For Zn5TeSe2S2 (R3m), the question is which biaxial strain in the (10-10) plane yields a volume per atom of 23.248 Å³ within 0.030 Å³. Calculations with PET-MAD-S 1.6, carried out in UPET 0.3.1, provide the answer. No settings other than 0, +0.8, +1.6 and +2.4 % were considered in the runs.

The search opens with a run at 0 %, which gives 22.556 Å³. The current value is too low, and the physics offers a clear guide here: stretching a crystal usually gives it more volume. Following this, the search turns to +1.6 %, where the value is 23.007 Å³.

Fitting a straight line to the last two results gives an estimate of about +2.45 %. The nearest available choice is +2.4 %, where the calculation returns 23.238 Å³. With the result now inside the tolerance, the search ends. It required three runs in all.